**Volume per atom of Ta2Nb2CN3 (I4/mmm) as a function of biaxial strain in the (001) plane**

The aim is to find the biaxial strain in the (001) plane at which the volume per atom of Ta2Nb2CN3 (I4/mmm) reaches 10.57 Å³, within 0.04 Å³. This is determined by calculations with PBEsol in GPAW 26.7.0. Calculations can be carried out only at the following settings: -1.5, 0, +1.5 and +3 %.

The first run, at -1.5 %, gives 10.34 Å³. At this stage the result was too low. It is known that stretching a crystal usually gives it more volume. Accordingly, the search moved to +1.5 %, where the calculated value was 10.86 Å³.

Drawing a straight line through the two latest results gives about -0.2 % for the target. The run is made at 0 %, the nearest available setting, and yields 10.60 Å³. This satisfies the tolerance. In total the search comprised three runs.